The question here is at which pressure the mean nearest-neighbour distance of Zr3HfO8 (Pmmm) reaches 2.1899 Å, within 0.0010 Å. We answer it with PBE calculations in GPAW. The available settings are limited to 0, 3, 6 and 9 GPa.

The first calculation is done at 0 GPa. It comes out at 2.2069 Å. Our current value is too high, and pressure usually brings the atoms closer together. The search therefore moves to 6 GPa, which gives 2.1899 Å. This lies within the tolerance around the target of 2.1899 Å, and the search stops after two runs.